Which of 10 crystals of space group Im-3 has a minimum direct gap of 0.51 eV, within 0.10 eV? Calculations in VASP with PBEsol answer this, one candidate after another.

We already have the volume per atom of each candidate from earlier calculations. The values are as follows.

| candidate | volume per atom (Å³) |
|---|---|
| WO3 | 13.810 |
| Hf4Cd3SnO12 | 12.664 |
| CeRu4Sb12 | 23.266 |
| IrSb3 | 24.963 |
| CoSb3 | 22.663 |
| Ti4Zn3SnO12 | 10.398 |
| Mg3Hf4SnO12 | 11.779 |
| Zr4Zn3SnO12 | 12.023 |
| Hf4Zn3SnO12 | 11.764 |
| Hf4Hg3SnO12 | 12.913 |

We use a rule from earlier results for crystals of space group Im-3. In these crystals, the minimum direct gap mostly falls as the volume per atom rises. So a larger volume per atom points to a smaller minimum direct gap.

We start with Hf4Zn3SnO12. The calculation gives 3.66 eV. This is above the target. A larger volume per atom should help. CoSb3 has a volume per atom of 22.663 Å³, and its result is 0.27 eV. Since the result is too low, the next candidate has a smaller volume per atom. It is Hf4Hg3SnO12, whose volume per atom is 12.913 Å³. The calculation gives 2.66 eV. The result is too high. The search moves to a larger volume per atom. The next candidate is WO3, at 13.810 Å³. It yields 0.46 eV. This is within the tolerance of the target. This crystal is the one we were looking for.